Calculations with PBEsol+U in VASP are used to find the biaxial strain in the (001) plane at which the mean nearest-neighbour distance of BaTiO3 (cubic perovskite) equals 2.1734 Å within 0.0008 Å. The choice is limited to 0, +1, +2 and +3 %, since calculations are possible at these settings and at no others.

Starting at +1 %, the result is 2.1709 Å. It is known that stretching a crystal usually moves its atoms apart. Because the current value is too low, the next run used +2 % and obtained 2.1751 Å. No setting reaches the target. The neighbouring settings +1 % and +2 % bracket 2.1734 Å, but neither result is within the tolerance. The closer one is +2 %, at 2.1751 Å, and a straight line between the two results would reach the target at about +1.6 %.